### Determination of the biaxial strain in the (001) plane at which La2AlGaO6 (C2/m) attains a target volume per atom

Calculations with LDA in VASP 6.6.1 were used to find the biaxial strain in the (001) plane that brings the volume per atom of La2AlGaO6 (C2/m) to 10.89 Å³ within 0.01 Å³. The computed settings are restricted to -1, -0.5, 0, +0.5 and +1 %.

The initial calculation at 0 % yields 10.96 Å³.

It is known that stretching a crystal usually gives it more volume. As the value so far is too high, the next run used −1 % and yielded 10.81 Å³.

Drawing a straight line through the last two points places the target at about −0.47 %. The run at −0.5 %, the nearest available setting, gives 10.89 Å³.

This is within the tolerance, and the search ends after three runs.